### Search over biaxial strain in the (001) plane for a chosen density of FeCoB2 (Pmn2_1)

Goal: a density of 7.07 g/cm³ for FeCoB2 (Pmn2_1), within 0.01 g/cm³, by adjusting the biaxial strain in the (001) plane. All runs use PBE in VASP 6.6.1. Only the following settings can be used for a run: -0.75, 0, +0.75 and +1.5 %.

The first run, at 0 %, gives 7.20 g/cm³. So far the result has been too high. Stretching a crystal usually lowers its density, which is why I chose +0.75 % for the next run. The result was 7.13 g/cm³.

Drawing a straight line through the last two points, I expect the target at about +1.39 %. The run at +1.5 %, the nearest setting, gives 7.07 g/cm³. The value is within the tolerance, which completes the search in three runs.